Goal: find the pressure that brings the band gap of PbTe (rock salt) to 0.47 eV within 0.05 eV, using PBE calculations in the unnamed plane-wave code. Only the following settings can be run: -2, -1, 0, 0.9, 2.1, 4.5, 9, 15 and 22.5 GPa.

Starting point: 0 GPa, with a result of 0.83 eV. Too high. A single run gives no direction, so I added a run at 4.5 GPa and got 0.63 eV. From the last two runs, a linear estimate points to about 8.10 GPa, so I chose 9 GPa as the nearest available setting. It gives 0.45 eV. The result is within tolerance of the target, so no further runs are needed. Total: three runs.